For Si2Ge3Sn2C (R3m), the pressure giving a lattice parameter c of 39.68 Å, within 0.02 Å, is located through PET-OMat-S calculations in UPET. Runs are possible only at 0, 1, 2 and 3 GPa.

Starting at 1 GPa gives 39.57 Å. Pressure usually shortens the lattice parameters. As the value is too low, 0 GPa is the next setting to try. It gives 39.69 Å. That meets the target within the tolerance. The search stops here after two runs.